Finding the pressure at which Ga3AlN4 (P3m1) reaches a target mean nearest-neighbour distance

This search targets a mean nearest-neighbour distance of 1.916 Å (within 0.003 Å) for Ga3AlN4 (P3m1) by varying the pressure. All runs use PBEsol in Quantum ESPRESSO. For this question I was limited to 0, 5, 10 and 20 GPa.

My first run, at 0 GPa, gives 1.925 Å. At this point my result was too high. It is known that pressure usually brings the atoms closer together, so the next setting I chose was 10 GPa, and it yielded 1.896 Å. A straight line through the last two runs reaches the target at about 3.1 GPa. The nearest available setting is 5 GPa, which gives 1.910 Å. Neither 0 GPa nor 5 GPa reaches 1.916 Å within the tolerance, although these neighbouring settings enclose it. I therefore report 5 GPa, whose result of 1.910 Å is the closest. From a linear interpolation between the two results, the target would be met at about 3.0 GPa.